The target is a formation energy of −2.5580 eV/atom, within 0.1000 eV/atom, among 11 crystals of space group P2_1/c. We evaluate the candidates singly with PBE in GPAW 26.7.0. For every candidate, we know the mean atomic mass in advance, as the table shows.

| candidate | mean atomic mass (u) |
|---|---|
| SiPSe3 | 59.2 |
| Rb2SrCaBr6 | 77.8 |
| TaNO | 70.3 |
| TiO2 | 26.6 |
| TiVO4 | 27.1 |
| WO3 | 58.0 |
| WSe3 | 105.2 |
| WS3 | 70.0 |
| Na2ZnTe2 | 73.3 |
| SrBeS4 | 37.5 |
| BaPSe3 | 81.0 |

The search draws on earlier results for crystals of space group P2_1/c, in which the formation energy is mostly higher where the mean atomic mass is higher. Our first calculation, on BaPSe3, returns −1.0266 eV/atom. The result exceeds the target. We therefore pick SrBeS4, whose mean atomic mass is lower at 37.5 u, and obtain −0.7673 eV/atom. With SrBeS4, the value moves away from the target despite the rule of thumb. The mean atomic mass is thus not the only factor, and we go on. Since the value lies above the target, we choose a lower mean atomic mass and calculate TiO2 (26.6 u), which gives −2.9647 eV/atom. From a linear estimate, the target lies at a mean atomic mass of about 28.6 u. Among the candidates left, TiVO4 is closest with 27.1 u, giving −2.6182 eV/atom. This crystal is the one the search looks for, so it ends here.